# Matching a required density among crystals that contain boron

Goal: a density of 6.12 g/cm³, within 0.10 g/cm³, among 9 crystals that contain boron. Candidates are run singly with PBEsol in VASP 6.6.1. Candidates and their mean atomic mass, known beforehand:

| candidate | structure | mean atomic mass (u) |
|---|---|---|
| Al2BN3 | Immm | 17.8 |
| AgBS2 | R3m | 45.7 |
| Sc6SnB2Sb | P4/mmm | 53.2 |
| Hf3PbB | Pm-3m | 150.7 |
| Sc2BN3 | P-3m1 | 23.8 |
| VMn3In2B4 | Cm | 48.9 |
| Al3In2BN6 | P1 | 33.8 |
| HfTi2B6 | R-3m | 37.7 |
| GaIn2BTe6 | P-6m2 | 107.6 |

Among crystals that contain boron, a higher mean atomic mass has mostly gone with a higher density in earlier results. The search uses this to choose candidates.

1. First run: Hf3PbB, giving 13.13 g/cm³.
2. To bring the value down, AgBS2 (mean atomic mass 45.7 u, so lower) is tried: 4.77 g/cm³.
3. Linear estimate: mean atomic mass near 62.7 u. The nearest remaining candidate, Sc6SnB2Sb at 53.2 u, gives 4.55 g/cm³.
4. Sc6SnB2Sb does not follow the rule of thumb. Its result moved away from the target, so mean atomic mass alone does not decide. To raise the value, GaIn2BTe6 (mean atomic mass 107.6 u, so higher) is tried: 6.11 g/cm³.

The result lies within the tolerance, so the search stops at this crystal.